The mean nearest-neighbour distance of SnO2 (rutile) was to be brought to 2.064 Å, within 0.002 Å, by choosing the thickness of a film with (100) faces. Each run used SevenNet-l3i5 in SevenNet 0.13.0. Runs were possible only at 4.8, 7.2, 9.7 and 12.1 Å.

The search started at 7.2 Å, which gave 2.050 Å. Since the result was too low and the direction was not yet known, a run at 12.1 Å was added. It returned 2.065 Å. That met the target of 2.064 Å within the tolerance, which closed the search.